A crystal with a set mean nearest-neighbour distance, sought among crystals of four elements

Using PBEsol in the unnamed plane-wave code, we calculate the mean nearest-neighbour distance of one candidate after another from 14 crystals of four elements until one comes within 0.030 Å of 2.631 Å. The table below gives the mean atomic mass of each candidate, which is known in advance.

| candidate | mean atomic mass (u) |
|---|---|
| Ca2VMnO6 (P4/mmm) | 28.20 |
| ZnPb3Te2Se2 (R3m) | 137.52 |
| CaPdBN (P4/nmm) | 42.83 |
| Ba2GaIn3O8 (P3) | 58.35 |
| VPdSiGe (Pm) | 64.52 |
| WMoGeC (P3m1) | 91.11 |
| AlInSn4C2 (P-6m2) | 80.08 |
| WMo2TeO12 (P4) | 43.46 |
| InGaZnO4 (R3m) | 44.85 |
| Zr3HfNb4N8 (P-6m2) | 58.49 |
| MgHg5Te3Se3 (P3m1) | 137.25 |
| Ce2BeAs2Te (P-6m2) | 94.45 |
| LiTaTeO6 (Imma) | 45.72 |
| TaWSiC (Pmm2) | 101.22 |

The choice is guided by earlier results for crystals of four elements, in which those with a higher mean atomic mass mostly have a larger mean nearest-neighbour distance as well.

Starting with WMo2TeO12, we obtain a mean nearest-neighbour distance of 1.852 Å. That is too low, so the next candidate is a crystal with a higher mean atomic mass: MgHg5Te3Se3, whose mean atomic mass is 137.25 u. It gives 2.692 Å. As the result lies above the target, the next choice is TaWSiC, with a lower mean atomic mass of 101.22 u. It gives 2.298 Å. The search ends here without a match. Judging by the results so far and the rule that guided the search, the crystal sought should have a mean atomic mass between 101.22 u and 137.25 u, yet none of the candidates still untried falls in that range. The closest result was that of MgHg5Te3Se3, at 2.692 Å.